Which biaxial strain in the (110) plane gives Ga2SbAs (P-4m2) a density of 5.23 g/cm³? A deviation of up to 0.01 g/cm³ is accepted. The density is calculated with MACE-MPA-0 in MACE. The choice of setting is limited to -1.6, -0.8, 0, +0.8 and +1.6 %.

The first setting tried is −1.6 %. It yields 5.30 g/cm³. Current value: too high. Because stretching a crystal usually lowers its density, we move to −0.8 %. Result: 5.26 g/cm³. By a linear estimate, the target lies at about −0.20 %. The closest available setting is 0 %, and it gives 5.22 g/cm³. That is within the tolerance, so no further run is needed. Total: three runs.